We want to find the biaxial strain in the (0001) plane at which Si3N4 (P31c) has a volume per atom of 10.35 Å³, to within 0.02 Å³, using PET-OMat-S in UPET. The settings open to us are -3, -2, -1 and 0 %, and no runs are possible in between.

Starting from 0 %, the result is 10.67 Å³. Our current value is too high. Physics points the way here: stretching a crystal usually gives it more volume. Following that, we moved to -2 % and obtained 10.36 Å³. With that, the result sits within the tolerance of the target, and the search closes after two runs.